Search over strain along [110] under uniaxial stress for the maximum zone-centre phonon frequency without LO shift of BP (zinc blende)

At which strain along [110] under uniaxial stress does the maximum zone-centre phonon frequency without LO shift of BP (zinc blende) reach 851.07 cm⁻¹, within 1.00 cm⁻¹? Calculations with PBE+D3(BJ) in SIESTA 5.4.2 answer this. Values are available at -3, -2, -1 and 0 %. Other settings have no entries.

Run 1 is at -1 %. The result is 841.67 cm⁻¹. This is too low. One run does not show which way to go, so a second run is made at -3 %. It gives 859.57 cm⁻¹.

A linear estimate places the target at about -2.1 %. So the next run is at -2 %, which gives 851.74 cm⁻¹. This matches the target of 851.07 cm⁻¹ within the tolerance. The search stops after three runs.

The runs are listed here in the order they were made.

```
strain (%),"max. phonon at Γ, no LO shift (cm⁻¹)"
-1,841.67
-3,859.57
-2,851.74
```